Here the target is a lattice parameter a of 4.0325 Å for Pt3Sn (Cu3Au type), within 0.0020 Å, and the quantity we vary is the pressure. Calculations are done with PET-OMat-S in UPET. Keep in mind that calculations are available only at 0, 2, 4 and 6 GPa, so the answer has to be one of these settings.

At 6 GPa, the first calculation yields 4.0200 Å.

So far the result is too low. Recall that pressure usually shortens the lattice parameters. Following that, we try 2 GPa next and obtain 4.0457 Å.

Fitting a straight line to the last two results suggests 4.1 GPa. Rounding to the nearest available setting, we run 4 GPa and get 4.0325 Å.

That is close enough to the target of 4.0325 Å, and the search ends after three runs.